The question here is at which biaxial strain in the (001) plane the volume per atom of ZnO2 (Pa-3) reaches 10.008 Å³, within 0.020 Å³. It is answered with PBEsol calculations in VASP. Calculations for this entry are available only at 0, +1, +2 and +3 %.

Starting at +2 %, the calculation gives 9.882 Å³.

So far the result is too low. It is known that stretching a crystal usually gives it more volume, so +3 % is the natural next step, and it gives 9.995 Å³. This meets the target of 10.008 Å³ within the tolerance, and the search is complete.